# Fermi velocity among crystals of space group I4/mmm

The aim is to find, among 9 crystals of space group I4/mmm, one with a Fermi velocity of 3.547 ×10⁵ m/s within 0.200 ×10⁵ m/s. Candidates are calculated one after the other with AM05 in SIESTA. The structures used here had been relaxed with PBE in a previous step.

The mean atomic mass of each candidate is already known and is listed below.

```json
[
  {"candidate": "TaNi2", "mean atomic mass (u)": 99.45},
  {"candidate": "MnAu2", "mean atomic mass (u)": 149.63},
  {"candidate": "FeNi2", "mean atomic mass (u)": 57.74},
  {"candidate": "Zr2Ag", "mean atomic mass (u)": 96.77},
  {"candidate": "TaW2", "mean atomic mass (u)": 182.88},
  {"candidate": "NbMo2", "mean atomic mass (u)": 94.94},
  {"candidate": "TiMo2", "mean atomic mass (u)": 79.92},
  {"candidate": "TaAs2", "mean atomic mass (u)": 110.26},
  {"candidate": "WMo2", "mean atomic mass (u)": 125.25}
]
```

Earlier results for crystals of space group I4/mmm show that those with a higher mean atomic mass mostly have a higher Fermi velocity. This trend guides the choice of candidates.

1. For the first candidate, TaW2, the Fermi velocity comes out as 7.548 ×10⁵ m/s.
2. Above the target, the search moves to a lower mean atomic mass and takes TaAs2 (110.26 u). This gives 8.861 ×10⁵ m/s.
3. Contrary to the rule of thumb, TaAs2 lies further from the target. The mean atomic mass alone does not decide the result, and the search goes on. Being above the target, this calls for a lower mean atomic mass. FeNi2, at 57.74 u, gives 3.468 ×10⁵ m/s.

With a result inside the tolerance, this is the crystal sought, found after three runs.